### Target band gap within crystals of space group P-4 that contain phosphorus

We want a crystal with a band gap of 0.91 eV, within 0.05 eV, from a list of 8 crystals of space group P-4 that contain phosphorus. Method: PBEsol, program: VASP, one candidate per run.

Each candidate's mean nearest-neighbour distance is known from previous calculations and listed below.

```json
[
  {"candidate": "Na6AsPS8", "mean nearest-neighbour distance (Å)": 2.392},
  {"candidate": "Na6AsPSe8", "mean nearest-neighbour distance (Å)": 2.541},
  {"candidate": "Al2Ga2SbAsP2", "mean nearest-neighbour distance (Å)": 2.413},
  {"candidate": "CdPbAsP", "mean nearest-neighbour distance (Å)": 2.598},
  {"candidate": "ZnGeAsP", "mean nearest-neighbour distance (Å)": 2.377},
  {"candidate": "ZnSiAsP", "mean nearest-neighbour distance (Å)": 2.323},
  {"candidate": "TaNb2PO10", "mean nearest-neighbour distance (Å)": 1.721},
  {"candidate": "ZnSnAsP", "mean nearest-neighbour distance (Å)": 2.434}
]
```

Among crystals of space group P-4 that contain phosphorus, a larger mean nearest-neighbour distance mostly goes with a smaller band gap in earlier results. We use that to guide the choice. Starting with Na6AsPS8: 1.61 eV. The last result is above the target, so the search moves to a larger mean nearest-neighbour distance. CdPbAsP, with 2.598 Å, gives 0.00 eV. Drawing a straight line through the two latest points suggests a mean nearest-neighbour distance near 2.482 Å. So next is ZnSnAsP (2.434 Å): 0.31 eV. That falls short. Trying a smaller mean nearest-neighbour distance with Al2Ga2SbAsP2 (2.413 Å) gives 0.92 eV. That settles it: this is the crystal we were looking for.